Which of the crystals that contain zirconium has the volume per atom we are after

The question was which of 10 crystals that contain zirconium has a volume per atom of 9.7 Å³, within 0.3 Å³. I calculated the volume per atom one candidate at a time with r2SCAN in the unnamed plane-wave code. Below is the mean atomic mass of each candidate, which was known beforehand.

| candidate | structure | mean atomic mass (u) |
|---|---|---|
| Zr6ZnSb2 | P-62m | 95 |
| ZrAu2 | I4/mmm | 162 |
| BaSrZrHfO6 | F-43m | 59 |
| ZrW3O8 | P2/m | 64 |
| ZrNbN2 | P-6m2 | 53 |
| ZrHfN | Cmmm | 95 |
| ZrNb2WN4 | P3m1 | 65 |
| CsLaZrHfO6 | Cm | 64 |
| ZrNbB4 | Pmmm | 38 |
| MgZr4ZnO10 | Amm2 | 38 |

The guide here was a trend from earlier results for crystals that contain zirconium, in which a higher mean atomic mass mostly comes with a larger volume per atom. I started with ZrAu2, which gave 18.7 Å³. Since the result was too high, I moved to a crystal with a lower mean atomic mass, ZrNb2WN4 (65 u), and got 10.8 Å³. Going by a straight line through the last two results, a mean atomic mass of about 51 u should hit the target. That made ZrNbN2, with 53 u, the next choice, and it gave 11.3 Å³. The result for ZrNbN2 moved away from the target, against the rule of thumb, so the mean atomic mass is clearly not all that counts. To bring the value down, I chose ZrNbB4, with a lower mean atomic mass of 38 u, and it gave 9.7 Å³. Since this is within the tolerance, this crystal is the answer, found after four runs.